The task: among 10 crystals that contain boron, find one whose band gap is 2.344 eV, within 0.100 eV. We run rMS-RPBEl in VASP for one crystal at a time.

We already know the volume per atom of each candidate from earlier calculations:

```
candidate        volume per atom (Å³)
Ga2BP3 (Imm2)                  17.291
ScBN2 (P3m1)                   10.477
Ga3InBBi5 (R3m)                31.584
Al2BP3 (Imm2)                  17.576
AlBN2 (P3m1)                    8.372
LiAgB2S4 (I-4)                 15.754
InBN2 (P3m1)                   10.680
In2BP3 (Imm2)                  20.507
GaBN2 (P3m1)                    8.706
Ga3InBSb5 (R3m)                28.335
```

To choose, we use what earlier results show for crystals that contain boron. Those with a larger volume per atom mostly have a smaller band gap. Our first calculation is for InBN2. It gives 0.804 eV. We are below the target. So we look for a smaller volume per atom. AlBN2, at 8.372 Å³, gives 4.568 eV. A straight line through the last two results puts the target at a volume per atom of about 9.736 Å³. Of the crystals left, ScBN2 comes nearest, at 10.477 Å³. It gives 2.359 eV. So the search ends here, after three runs. This is the crystal we wanted.